Selecting among films with (010) faces by density of states near the Fermi level

The aim is to find which of 14 films with (010) faces has a density of states near the Fermi level of 0.442 states/eV per atom, to within 0.040 states/eV per atom. The density of states near the Fermi level is calculated with r2SCAN in the unnamed code, one candidate at a time.

Earlier calculations provide the mean nearest-neighbour distance of every candidate, as listed in the following table.

```
candidate        crystal structure                     film  mean nearest-neighbour distance (Å)
TiNbSi4(010)                  Amm2                    7.0 Å                               2.4598
TiW(010)                      Cmmm                   11.3 Å                               2.6879
Ta3WMo2(010)                  Amm2                    9.6 Å                               2.6126
Ba3IrSO5(010)                    –   12 Å, S at the surface                               2.1622
Nb2Cu3O8(010)                  P-1                    9.6 Å                               1.8585
TiAl(010)                     C2/m                    4.4 Å                               2.6499
Cu4Pd(010)                    I4/m                    7.3 Å                               2.5103
ZrTiNbN3(010)                 Imm2                    8.8 Å                               2.1418
PtRu2(010)                    Immm                    7.6 Å                               2.5996
W2Si3Ge(010)                  Amm2                    6.9 Å                               2.5201
Co2PdPtSi4(010)                  –  12 Å, Pd at the surface                               2.2843
TiNbMo2(010)                  Imm2                    4.5 Å                               2.5694
CaGaPt(010)                   Pnma                    8.8 Å                               2.6567
NiPdSi2(010)                Pmc2_1                   11.9 Å                               2.3262
```

Earlier results for films with (010) faces show that those with a larger mean nearest-neighbour distance mostly have a higher density of states near the Fermi level. This trend, which holds for films with (010) faces, guides the choice of candidates.

1. The first candidate is Co2PdPtSi4(010), with a density of states near the Fermi level of 0.265 states/eV per atom.
2. That falls short, so the next candidate is TiNbSi4(010), with a larger mean nearest-neighbour distance of 2.4598 Å. The calculation gives 0.448 states/eV per atom.

This is the crystal sought, as its value is close enough to 0.442 states/eV per atom.